**Worked example: finding the share of Cs replaced by Rb at which CsO (Immm) reaches a chosen lattice parameter a**

Here is a search problem. For CsO (Immm), at which share of Cs replaced by Rb does the lattice parameter a come to 4.2531 Å within 0.0060 Å? The runs use PBEsol in the unnamed plane-wave code. For this exercise, a calculation can be done at 0, 16.7, 50, 83.3 and 100 %, but not in between or beyond these values.

At 50 %, the first calculation gives 4.2059 Å.

That is too low. From one run we cannot tell which way to go, so we try 83.3 % next. It gives 4.1799 Å.

The last step went the wrong way, so we try 0 %, on the other side. This gives 4.2722 Å.

Using a linear estimate through the last two points gives about 17 %. The nearest setting is 16.7 %, and there the value is 4.2550 Å.

That is close enough to the target of 4.2531 Å, and we can stop.

All of the runs so far are collected in the following table, listed in the order they were made.

```
share replaced (%)   a (Å)
50                  4.2059
83.3                4.1799
0                   4.2722
16.7                4.2550
```